Among 10 crystals that contain titanium, a crystal with a density of 6.7 g/cm³ within 0.2 g/cm³ is sought. The density is calculated for one candidate at a time, with PBEsol in GPAW.

Known values of mean atomic mass for all candidates are given in the following table.

```
candidate           mean atomic mass (u)
TiMnSi2Pb2 (C2/m)                  95.56
ZrTiSi2O8 (P-4m2)                  26.94
TiMo3C4 (P-6m2)                    47.97
Ba2ZrTiO6 (Amm2)                   50.97
SrTi2PbO6 (P4/mmm)                 48.65
BaTiS3 (Amm2)                      56.28
TiTa (WC type)                    114.41
TiMo3 (Cmmm)                       83.93
ZrTiGe (P-62m)                     70.57
TiMo2SiC4 (P3m1)                   39.49
```

Among crystals that contain titanium, a higher mean atomic mass has mostly gone with a higher density in earlier results. The choice of candidate is guided by this.

The search starts with TiMo2SiC4, which gives 5.4 g/cm³.

A higher mean atomic mass is sought because the last value is too low. The candidate Ba2ZrTiO6 (50.97 u) is taken and gives 6.1 g/cm³.

A straight line through the last two results puts the target at a mean atomic mass of about 60.81 u. Of the remaining candidates, BaTiS3 comes nearest (56.28 u) and gives 4.3 g/cm³.

The value obtained for BaTiS3 moved in the wrong direction, so the mean atomic mass alone does not decide the outcome. Further candidates are calculated. As the last value lies below the target, TiMo3, with a higher mean atomic mass of 83.93 u, follows. It yields 9.1 g/cm³.

By linear estimate, the target corresponds to a mean atomic mass of about 70.11 u. The next candidate is therefore ZrTiGe, whose mean atomic mass is 70.57 u. It gives 6.6 g/cm³.

The target of 6.7 g/cm³ is met, so this is the crystal that was looked for.